**Screening crystals that contain tin for a required minimum direct gap**

We look among 15 crystals that contain tin for one with a minimum direct gap of 4.139 eV, to within 0.100 eV. Each candidate is calculated separately with mBJ in VASP 6.6.1. Before these calculations, all structures had been relaxed with PBEsol.

Each candidate's mean atomic mass is known beforehand and appears in the table below.

```
candidate            mean atomic mass (u)
Mg2TiSnO6 (R3)                      31.12
Zn2CdSnO4 (Imm2)                    53.23
Na4SnO4 (P-1)                       30.52
ZrGe2SnO6 (Fm-3m)                   45.12
Ta2Sn2Pb4O13 (Imm2)                 77.91
Si2GeSnO8 (Immm)                    31.29
Si3Ge2SnN8 (C2)                     32.88
CdSnO3 (R-3)                        55.82
Cd2SnO4 (Pbam)                      58.22
KYSn2O6 (I-42m)                     46.14
Al2GeSnO6 (R3)                      34.13
ZrSnPb2O6 (I4mm)                    72.03
HfSnO4 (Pmn2_1)                     60.20
ZnSnAs2 (I-42d)                     83.48
ZnSnTeSe (P3m1)                     97.67
```

Earlier results for crystals that contain tin show that those with a higher mean atomic mass mostly have a smaller minimum direct gap. We use this to guide the choice of the next candidate. Starting with Cd2SnO4, we obtain 2.380 eV. Too low. We move to a crystal with a lower mean atomic mass, namely Na4SnO4 (30.52 u), which gives 4.911 eV. The last two results, joined by a straight line, indicate a mean atomic mass of about 38.97 u. The next candidate is therefore Al2GeSnO6, whose mean atomic mass of 34.13 u is closest, and the calculation gives 2.745 eV. The result falls short, so we pick Mg2TiSnO6, with a lower mean atomic mass of 31.12 u. Its result is 4.437 eV. To bring the value down toward the target, we try a higher mean atomic mass. Si3Ge2SnN8, at 32.88 u, gives 3.596 eV. Since the value is too low, the next choice is Si2GeSnO8, whose mean atomic mass of 31.29 u is lower. It yields 4.115 eV. This crystal meets the target of 4.139 eV within the tolerance, so it is the one we were looking for, found after six runs.